I look for the isotropic strain at which the minimum direct gap of SnSe2 (CdI2 type) comes to 1.36 eV, within 0.07 eV, using r2SCAN+rVV10 in the unnamed plane-wave code. Runs were possible only at -5.42, -3.35, -1.14, 0 and +2.85 %, so the answer is limited to these settings.

At +2.85 %, the first result is 1.13 eV. The first run uses the setting at one end of the range and gives a value that is too low. Only settings on one side remain, so −1.14 % comes next. It gives 1.52 eV. A linear estimate gives about +0.5 %. The nearest setting to that is 0 %, where the result is 1.49 eV. I could not find a setting within the tolerance. 0 % and +2.85 % are adjacent settings whose results bracket 1.36 eV, yet both miss it. 0 % comes closest, at 1.49 eV. Interpolating linearly between them puts the target at about +1.0 %.